This entry follows a search among 11 crystals of space group R3 for a formation energy of -2.6978 eV/atom, to within 0.0900 eV/atom. Each candidate was calculated in turn with PBEsol in Quantum ESPRESSO 7.5.

Previous calculations already provide the volume per atom for all candidates. They are collected in the table.

| candidate | volume per atom (Å³) |
|---|---|
| Zn2CdO3 | 13.112 |
| Ga3InC6N12 | 12.060 |
| Fe3RuSi4 | 11.283 |
| Li2HfMoO6 | 11.060 |
| MnAl3O6 | 8.938 |
| Cr3MoSi4 | 12.412 |
| LiV2HO6 | 9.325 |
| Sc2GaInSe6 | 23.578 |
| Pt4Bi7Sb | 25.006 |
| Li2ZrTeO6 | 10.752 |
| ScAlGa2Se6 | 21.658 |

Earlier data on crystals of space group R3 point the way here. Those with a larger volume per atom mostly show a higher formation energy. A first calculation for LiV2HO6 yields a formation energy of -2.0232 eV/atom. Since the value is too high, the next candidate should have a smaller volume per atom. That is MnAl3O6, at 8.938 Å³, and it yields -2.6927 eV/atom. That settles it. This crystal is the one looked for, after two runs in total.